**A search among point defects in crystals that contain selenium for a given change in volume per atom**

We search 15 point defects in crystals that contain selenium for a change in volume per atom of -0.9 %. The tolerance is 0.2 %. Candidates are calculated one after the other with r2SCAN+D3(BJ) in GPAW.

The table lists the distance to the site's neighbours of each candidate, taken from earlier calculations.

| candidate | crystal structure | defect | mean distance to neighbours (Å) |
|---|---|---|---|
| NbMoSe4 | P-6m2 | 6.25% Bi | 2.8676 |
| TaMoSeS3 | P3m1 | 16.7% As | 2.5200 |
| GaIn3Se3S | P3m1 | 16.7% Sn, −2% biaxial strain in the (0001) plane | 2.8053 |
| WMoSe2S2 | R3m | Sb-doped, cell of 24 atoms | 2.7108 |
| W2Te2SeS | P3m1 | As-doped, cell of 24 atoms | 2.5467 |
| WSnSeS3 | P3m1 | P-doped, cell of 24 atoms | 2.4384 |
| Pt3TeSe5 | P3m1 | 20% P | 2.4242 |
| ZrHfSe2S2 | P-3m1 | Bi-doped, cell of 24 atoms | 2.7126 |
| GaTlTeSe | R3m | Br-doped, cell of 28 atoms | 2.6905 |
| Pt3Se5S | R3 | 20% Bi | 2.7192 |
| PtTeSe | P3m1 | Al-doped, cell of 27 atoms | 2.6189 |
| HfTiSe4 | P-3m1 | 25% Cl | 2.6203 |
| Mo4SeS7 | P3m1 | 14.3% As | 2.6183 |
| PtSnSe2S2 | P3m1 | Nb-doped, cell of 24 atoms | 2.5492 |
| Sn2SeS3 | P3m1 | 12.5% Al | 2.5264 |

Earlier results for point defects in crystals that contain selenium show that a larger distance to the site's neighbours mostly goes with a larger change in volume per atom. This guides the choice. For TaMoSeS3 with 16.7% As, the first candidate, the change in volume per atom is 0.9 %. Since the value is too high, we try Pt3TeSe5 with 20% P. Its distance to the site's neighbours of 2.4242 Å is smaller. The result is -3.3 %. A straight line gives about 2.4789 Å for the distance to the site's neighbours. Among the remaining crystals, P-doped WSnSeS3 (2.4384 Å) is nearest. The result is -1.0 %. The result is close enough to -0.9 %, so this is the crystal looked for.